**Data for films with (11-20) faces that contain sulfur: locating a given ionisation energy**

Which of 14 films with (11-20) faces that contain sulfur has an ionisation energy of 6.301 eV, within 0.060 eV? To answer this, the ionisation energy is calculated for one candidate at a time with PBEsol in VASP. Previous calculations give the band gap for each of the candidates. These values are set out in the table that follows.

```
candidate          crystal structure                    film  band gap (eV)
La2MgHfSO5(11-20)                  –  11 Å, S at the surface           3.07
MgZn3S4(11-20)                  P3m1                   9.6 Å           2.72
MgCdS2(11-20)                   P3m1                   6.1 Å           2.58
SnPbSeS(11-20)                   R3m                   4.2 Å           1.33
CdS(11-20)                  wurtzite                  12.4 Å           1.64
ZnCdSeS(11-20)                   R3m                   6.1 Å           1.82
MgZn3Se2S2(11-20)               P3m1                   3.9 Å           3.01
Pb2TeS(11-20)                   R-3m                   4.4 Å           1.48
Be2CdHgS4(11-20)                P3m1                   5.6 Å           2.07
CdZnS2(11-20)                   P3m1                   9.8 Å           1.96
Mg2Cd2HgS5(11-20)                R3m                   6.1 Å           1.89
ZnCd2Te2S(11-20)                P3m1                   6.5 Å           1.58
ZnHgSeS(11-20)                  P3m1                   6.0 Å           1.60
Ba2SO(11-20)                    R-3m                   8.3 Å           2.28
```

Earlier results for films with (11-20) faces that contain sulfur show that those with a larger band gap mostly have a higher ionisation energy. This trend, which holds for films with (11-20) faces that contain sulfur, guides the choice of candidates. The first calculation, for Be2CdHgS4(11-20), yields 6.006 eV. The value is too low. A crystal with a larger band gap is taken next, MgCdS2(11-20) (2.58 eV), and gives 6.216 eV. A straight line through the last two results puts the target at a band gap of about 2.79 eV. Of the candidates left, MgZn3S4(11-20) comes closest (2.72 eV), and it gives 6.135 eV. With MgZn3S4(11-20) the result moves the wrong way, so the band gap is only a rough guide. The search continues from here. Since the result falls short of the target, MgZn3Se2S2(11-20) is chosen next for its larger band gap of 3.01 eV. Its value is 6.269 eV. The search therefore ends here, after four runs, with this crystal as the answer.